Among 9 crystals of space group C2, the search is for a crystal with an effective electron mass of 0.684 mₑ, allowing 0.030 mₑ. Each candidate's effective electron mass is computed in turn with PBEsol in VASP 6.6.1. All structures entered the calculations already relaxed, the relaxation having been done with PBE. The table below lists the candidates together with their band gap, as obtained in earlier calculations.

```
candidate    band gap (eV)
Zr3SiGe2N8            1.51
GeC2O6                4.01
Ga3In2P5              0.95
Ga3In2N5              0.48
Si4GeSnO12            3.57
YSc2Al2GaN6           1.13
YSc2AlIn2N6           1.52
GaInTeSe              0.36
SiGe3O8               3.55
```

Among crystals of space group C2, previous calculations indicate that a larger band gap usually goes with a larger effective electron mass. This trend informs which candidate to examine next. For YSc2Al2GaN6, the first crystal examined, the result is 0.407 mₑ. The last result lies below the target, which points to a crystal with a larger band gap. SiGe3O8, at 3.55 eV, produces 0.520 mₑ. The result falls short of the target, and the search turns to a larger band gap. The choice is GeC2O6, at 4.01 eV, which yields 0.772 mₑ. The target should lie near a band gap of 3.85 eV, by a straight line through the last two results. Si4GeSnO12 has 3.57 eV, the nearest value left. The calculation gives 0.615 mₑ. The search ends without a candidate to propose. Its guiding rule and the values computed so far narrow the band gap of the desired crystal to the range from 3.57 eV to 4.01 eV, and no candidate left untried falls inside it. Of the crystals examined, Si4GeSnO12 came closest, at 0.615 mₑ.